The task is to find, among 10 point defects in crystals that contain sulfur, one with a defect formation energy of 2.024 eV, give or take 0.100 eV. Candidates are calculated one by one with PBE+D3(BJ) in Quantum ESPRESSO 7.5. Previous calculations supply the outward shift of the neighbours of all the candidates, gathered in the table below.

| candidate | crystal structure | defect | mean outward shift of neighbours (Å) |
|---|---|---|---|
| In2SeS | R3m | S vacancy, cell of 27 atoms | -0.282 |
| Ga4Se3S | P3m1 | Ga-on-Se antisite (site 1 of 3), cell of 32 atoms | 0.026 |
| BiSCl | Pnma | S vacancy, cell of 23 atoms | -0.211 |
| In4Se3S | P3m1 | Se vacancy (site 2 of 3), cell of 31 atoms | -0.271 |
| SnS2 | CdI2 type | S vacancy, −1.2% biaxial strain in the (0001) plane, cell of 26 atoms | 0.022 |
| AlPS4 | P222 | P vacancy (site 1 of 2), cell of 23 atoms | -0.315 |
| SnSeS | P3m1 | S vacancy (site 2 of 4), cell of 35 atoms | 0.058 |
| GaIn3Se3S | P3m1 | Se vacancy (site 1 of 3), cell of 31 atoms | -0.283 |
| Al4TeSe2S | P3m1 | S vacancy, cell of 31 atoms | -0.210 |
| GeSnS4 | P3m1 | Sn-on-Ge antisite, cell of 24 atoms | 0.098 |

For point defects in crystals that contain sulfur, past results indicate that the outward shift of the neighbours and the defect formation energy tend to move in opposite directions. A larger outward shift of the neighbours therefore points to a lower defect formation energy, which informs the next choice.

For the S vacancy in SnSeS, the first crystal calculated, the defect formation energy is 1.413 eV. To bring the value up, the next choice has a smaller outward shift of the neighbours: the S vacancy in SnS2, at 0.022 Å, giving 2.045 eV. This is the crystal being sought, so the search ends here.